**Finding the pressure that gives GaCuO2 (R-3m) a wanted mean nearest-neighbour distance**

At which pressure does the mean nearest-neighbour distance of GaCuO2 (R-3m) reach 1.8615 Å, within 0.0010 Å? We answer this with r2SCAN calculations in the unnamed plane-wave code. The choice is limited to 0, 2.5, 5, 7.5 and 10 GPa, the only settings at which runs can be made.

The search begins at 0 GPa, which gives 1.8844 Å. So far the result is too high. We know that pressure usually brings the atoms closer together, so we move to 2.5 GPa and get 1.8772 Å.

From the last two runs, a linear estimate puts the target at about 8.0 GPa. At 7.5 GPa, the nearest available setting, the result is 1.8639 Å. Closer, but not there yet, so the next run goes on to 10 GPa: 1.8578 Å. Neither 7.5 GPa nor 10 GPa lands within the tolerance, although their results lie on either side of 1.8615 Å. Of the two, 7.5 GPa comes closest, with 1.8639 Å. Linear interpolation suggests the target would be met at about 8.5 GPa.